Which of 9 crystals of space group P-43m has a density of 5.738 g/cm³, within 0.100 g/cm³? We calculate the density for one candidate at a time, with LDA in the unnamed code. Here are the candidates with their known mean atomic mass:

```
candidate  mean atomic mass (u)
In4Sb3P                     107
SiSn3C4                      54
Ti3SnC4                      39
Al3BAs4                      49
Al3BN4                       18
In4SbP3                      84
FeCu3S4                      47
B4Sb3P                       55
Al3BP4                       27
```

In earlier results for crystals of space group P-43m, the density mostly rises with the mean atomic mass, so a higher mean atomic mass points to a higher density. This guides our choice.

1. Starting with Al3BN4, we get a density of 3.403 g/cm³.
2. Since the value is too low, the next candidate has a higher mean atomic mass: In4SbP3 with 84 u, giving 5.225 g/cm³.
3. A linear estimate from the last two results points to a mean atomic mass near 103 u. The closest remaining candidate is In4Sb3P, at 107 u, which gives 5.695 g/cm³.

This crystal meets the target within the tolerance, and the search ends after three runs.